The 11 crystals of space group P-43m are searched for a Debye temperature of 320.2 K, within 10.0 K, by calculating one candidate at a time with PET-OMAD-S in UPET 0.3.1. Earlier calculations give the following values of mean nearest-neighbour distance for the candidates:

\begin{tabular}{lr}
\hline
candidate & mean nearest-neighbour distance (Å) \\
\hline
Si4GeSn3 & 2.4960 \\
ZrHf3Ni4Sn4 & 2.6168 \\
Zn4S3O & 2.1365 \\
Si3Ge4Sn & 2.4401 \\
Mg4SnN4 & 2.0899 \\
Mg4AgAu3Sb4 & 2.7794 \\
LuSc3Au4Sn4 & 2.7837 \\
Ge5C3 & 2.0804 \\
K7NaS4 & 3.1115 \\
Ga4As3N & 2.1968 \\
Sc4NiPd3Sb4 & 2.6617 \\
\hline
\end{tabular}

For crystals of space group P-43m, earlier results link a larger mean nearest-neighbour distance mostly to a lower Debye temperature. The search uses this to choose candidates. The first candidate is Ge5C3, with a Debye temperature of 527.0 K. This is too high, so a crystal with a larger mean nearest-neighbour distance comes next: ZrHf3Ni4Sn4, with 2.6168 Å. It gives 331.8 K. A straight line through the last two points calls for a mean nearest-neighbour distance of about 2.6487 Å. Sc4NiPd3Sb4, whose mean nearest-neighbour distance is 2.6617 Å, comes nearest and gives 318.9 K. The result is within the tolerance, and this crystal is the one sought.